The task is to determine the pressure that brings the density of Ta3Cr3W2N4 (P4mm) to 13.576 g/cm³ within 0.010 g/cm³. All runs use PBE in GPAW. Runs are available only at the following settings: 0, 2, 4 and 6 GPa.

Run 1 at 4 GPa: 13.750 g/cm³. Pressure raises the density. With the value too high, this points to 2 GPa as the next setting. Result: 13.664 g/cm³.

By a linear estimate, the target lies at about 0.0 GPa. Running at the nearest available setting, 0 GPa, gives 13.577 g/cm³. This satisfies the tolerance, so no further runs are needed. Total: three runs.